The target is a density of 9.36 g/cm³ for Zr2Rh3Mo (R-3m), with a tolerance of 0.03 g/cm³. We vary the biaxial strain in the (0001) plane and compute each setting with PBE in Quantum ESPRESSO 7.5. Runs are possible only at -3, -1.5, 0, +1.5 and +3 %, and the search therefore stays within this set.

We start at 0 % and obtain 9.54 g/cm³. So far the value is too high. We know that stretching a crystal usually lowers its density. The next run therefore uses +1.5 % and returns 9.36 g/cm³. The result meets the target of 9.36 g/cm³ within the tolerance, so the search stops here.